For Li2TaPO6 (P4/m), a lattice parameter c of 3.82 Å is wanted, with a tolerance of 0.01 Å. The pressure is changed from run to run, and the lattice parameter c is calculated each time with PBE in VASP 6.6.1. The choice of settings is limited, since a run can be set up only at 0, 2, 4 and 8 GPa.

The first run is made at 0 GPa, and a value of 3.85 Å is obtained.

So far the result is too high. It is known that pressure usually shortens the lattice parameters. Accordingly, 2 GPa is tried next, and 3.84 Å is obtained.

Since the last step was in the right direction but too short, the next run is made at 4 GPa, further along. It gives 3.82 Å.

This is within the tolerance, so the search is complete.